We look for the biaxial strain in the (0001) plane at which Hg3SO6 (P3_121) has a mean nearest-neighbour distance of 1.8164 Å. A result within 0.0010 Å of this counts as a match. All runs use rev-vdW-DF2 in VASP. Only the following settings are open to us for calculations: -1.2, 0, +1.2 and +2.4 %. Any answer must come from one of these.

Our first calculation is at 0 %, and the result is 1.8070 Å. The value so far is too low. We know that stretching a crystal usually moves its atoms apart, so the next setting should lie on the side this points to. We try +1.2 %, which gives 1.8158 Å. This is within the tolerance, so we stop. In total the search needed two runs.